A formation energy of -2.56 eV/atom, within 0.10 eV/atom, is sought among 11 crystals that contain manganese. Candidates are calculated one after another with PBEsol in VASP 6.6.1.

The following table shows the mean nearest-neighbour distance for each candidate, taken from earlier calculations.

```json
[
  {"candidate": "Ca3MnO4", "structure": "Pm-3m", "mean nearest-neighbour distance (Å)": 2.3398},
  {"candidate": "Mn2FeGe", "structure": "Ama2", "mean nearest-neighbour distance (Å)": 2.4659},
  {"candidate": "La2MnCdO6", "structure": "R-3", "mean nearest-neighbour distance (Å)": 2.0251},
  {"candidate": "Mn2CoAu", "structure": "P4/mmm", "mean nearest-neighbour distance (Å)": 2.5502},
  {"candidate": "MnFe2CoNi6Pd6", "structure": "I4mm", "mean nearest-neighbour distance (Å)": 2.5071},
  {"candidate": "Sr4MnCuO6", "structure": "C2/m", "mean nearest-neighbour distance (Å)": 2.1014},
  {"candidate": "Mn2GaAgTe4", "structure": "I-42m", "mean nearest-neighbour distance (Å)": 2.6649},
  {"candidate": "MnSn2O4", "structure": "I4/mmm", "mean nearest-neighbour distance (Å)": 2.0524},
  {"candidate": "MnPt", "structure": "P4/mmm", "mean nearest-neighbour distance (Å)": 2.6782},
  {"candidate": "Mn2Ni", "structure": "P4/nmm", "mean nearest-neighbour distance (Å)": 2.4265},
  {"candidate": "Mn3GaCo3Ge", "structure": "P4mm", "mean nearest-neighbour distance (Å)": 2.4317}
]
```

Among crystals that contain manganese, a larger mean nearest-neighbour distance mostly goes with a higher formation energy, according to earlier results. The search made use of this.

1. The first calculation, for MnPt, gives -0.39 eV/atom.
2. This is too high. A crystal with a smaller mean nearest-neighbour distance is next. This is Ca3MnO4, with a mean nearest-neighbour distance of 2.3398 Å. It gives -2.59 eV/atom.

The crystal meets the condition. The search took two runs.